## Tuning the band gap of Si2GeSnO8 (Pmmm) by strain along [010] under uniaxial stress

Using PBEsol in GPAW, we looked for the strain along [010] under uniaxial stress at which the band gap of Si2GeSnO8 (Pmmm) comes to 2.21 eV, allowing a deviation of 0.01 eV. The available runs are restricted to 0, +0.8, +1.6 and +2.4 %, and intermediate settings were not computed.

A first calculation at 0 % yields 2.31 eV. With the first run at an extreme setting giving too high a value, there was only one way to go, and +1.6 % was run next, giving 2.21 eV. This lies within the tolerance around the target of 2.21 eV, so the search ends after two runs.